Search over share of Si replaced by Ge for a given volume per atom of HfNiSi (half-Heusler)

Aim: find the share of Si replaced by Ge at which the volume per atom of HfNiSi (half-Heusler) reaches 16.715 Å³, within 0.040 Å³. Calculations with MACE-MPA-0 in MACE answer this. Only the settings 0, 25, 50, 75 and 100 % can be computed.

The first run, at 75 %, gives 16.551 Å³. This is too low. The direction is not yet known, so a second run is made at 50 %. It gives 16.361 Å³. From the last two runs, a straight line puts the target at about 97 %. At 100 %, the closest setting, the run gives 16.741 Å³. This is close enough. The search stops.